Using CP2K and PBE, the maximum gap near the Fermi level is calculated for candidates from a set of 12 point defects in crystals that contain germanium, one at a time, until a value within 0.090 eV of 3.860 eV is found.

Values of distance to the site's neighbours for all candidates are available from earlier calculations and are given in the table.

| candidate | crystal structure | defect | mean distance to neighbours (Å) |
|---|---|---|---|
| Si5GeN8 | Pm | S-doped, cell of 28 atoms | 2.22 |
| Si3Ge3N8 | Pm | In-doped, cell of 28 atoms | 2.05 |
| Si3Ge | Pm | Al-doped, cell of 24 atoms | 2.44 |
| SiGe | Cm | P-doped, cell of 36 atoms | 2.43 |
| GeAsSe | – | Ga-doped, sheet, cell of 24 atoms | 2.49 |
| SiGe5N8 | Pm | 20% Ce | 2.25 |
| SiGe5 | I-4m2 | B-doped, cell of 30 atoms | 2.16 |
| HfGeO4 | Cmmm | 6.25% F, −0.8% biaxial strain in the (010) plane | 2.08 |
| Si7Ge | P-43m | P-doped, cell of 64 atoms | 2.36 |
| Si8Ge3C5 | P-4 | As-doped, cell of 32 atoms | 2.41 |
| SiGeO4 | C2 | F-doped, cell of 36 atoms | 1.81 |
| Si2Ge | Cm | Ga-doped, cell of 24 atoms | 2.42 |

In earlier results for point defects in crystals that contain germanium, crystals with a larger distance to the site's neighbours mostly had a smaller maximum gap near the Fermi level, and this is used to direct the search. For Al-doped Si3Ge, the first crystal calculated, the maximum gap near the Fermi level comes out as 0.371 eV. The value is too low. F-doped SiGeO4, with its smaller distance to the site's neighbours of 1.81 Å, is calculated next and yields 3.814 eV. The result agrees with the target of 3.860 eV within the tolerance. This crystal is therefore the one sought, found after two runs.